**Locating the pressure at which BaZrO3 (cubic perovskite) reaches a target lattice parameter a**

Search over pressure for BaZrO3 (cubic perovskite). Goal: lattice parameter a 4.1754 Å ± 0.0020 Å. Each run uses rigid-ion Morse in LAMMPS. Runs are available only at 0, 1.5, 3 and 4.5 GPa.

Run 1 at 1.5 GPa yields 4.1849 Å. Pressure usually shortens the lattice parameters. With the value too high, the next run uses 3 GPa and gives 4.1740 Å. This meets the target of 4.1754 Å within tolerance, so no further runs are needed. Exactly 4.1754 Å corresponds, by interpolation, to about 2.81 GPa.